# Finding the share of I replaced by Cl at which Cs2TiI5Br (I4mm) attains a chosen density

At what share of I replaced by Cl does Cs2TiI5Br (I4mm) reach a density of 5.184 g/cm³, within 0.070 g/cm³? I addressed this with a series of LDA calculations in the unnamed plane-wave code. Calculations can be carried out only at the following settings: 0, 20, 60, 80 and 100 %.

The initial calculation at 100 % resulted in 3.861 g/cm³.

My first run, at an end of the range of settings, fell short of the target. With every remaining setting on one side of it, I continued with 60 % and obtained 4.378 g/cm³.

Since the change was in the right direction but too small, I pushed further, to 20 %, and found 4.912 g/cm³.

The result approached the target but did not reach it. Going on to 0 % gave 5.189 g/cm³.

The result agrees with the target within the tolerance, and the search was complete after four runs.